**Finding a target isotopically pure lattice thermal conductivity at 300 K in crystals that contain mercury**

Goal: among 12 crystals that contain mercury, find one whose isotopically pure lattice thermal conductivity at 300 K is 0.85 W/(m K) within 0.06 W/(m K). Calculations use PBEsol in the unnamed code, one crystal at a time.

We already have the transverse speed of sound of every candidate from earlier calculations. The table shows them.

```
candidate	transverse speed of sound (km/s)
CdHgSeS (Pmm2)	1.5
Hg3TeSeS (Imm2)	1.3
Hg6SeS5 (P3m1)	1.4
Cd3Hg2Te5 (R3m)	1.5
ZnHgSe2 (Pmn2_1)	1.7
TlAgHg2Te4 (I-42m)	1.3
Cu2HgGeTe4 (I-42m)	1.8
InAgHg2Te4 (I-42m)	1.4
MgHgTe2 (P3m1)	1.4
Hg6Te3Se2S (P3m1)	1.3
MgHg4S5 (I-4m2)	1.6
Zn3Hg3Se2S4 (P3m1)	1.8
```

Earlier results for crystals that contain mercury show that a higher transverse speed of sound mostly goes with a higher isotopically pure lattice thermal conductivity at 300 K. This guides the choice.

1. First candidate: Cd3Hg2Te5, with 2.09 W/(m K).
2. Too high. Next is Hg3TeSeS, whose transverse speed of sound is lower, at 1.3 km/s. The result is 0.55 W/(m K).
3. This is too low, so we pick a crystal with a higher transverse speed of sound: Hg6SeS5, at 1.4 km/s. It gives 0.82 W/(m K).

This is the crystal we wanted. We stop here.